**Locating the biaxial strain in the (010) plane at which Y6TaNbO14 (C2/m) reaches a target in-plane stress**

The aim is to find the biaxial strain in the (010) plane that brings the in-plane stress of Y6TaNbO14 (C2/m) to 2.0 GPa, within 0.5 GPa. We answer this with PBE in VASP. The available settings are limited to -1.5, -0.75, +0.75 and +1.5 %.

At +1.5 %, the first calculation yields 4.5 GPa. So far the result is too high. From physics, more stretching needs more tensile stress. This points to +0.75 %, and the run gives 2.3 GPa. The search therefore ends after two runs, since the result falls within the tolerance.